Search for the biaxial strain in the (100) plane that gives Si3Ge3N8 (Cc) the wanted band gap

At which biaxial strain in the (100) plane does the band gap of Si3Ge3N8 (Cc) reach 2.99 eV, within 0.01 eV? This was determined with PBE calculations in the unnamed plane-wave code. At -1, 0, +1 and +2 %, and at no other setting, runs could be performed.

The search begins at 0 %, where the result is 3.08 eV.

With the result too high and no direction yet known, a second calculation at +2 % gives 2.89 eV.

The linear estimate based on the last two runs is about +0.9 %. Running at the nearest available setting, +1 %, yields 2.99 eV.

That is close enough to 2.99 eV, and the search concludes after three runs.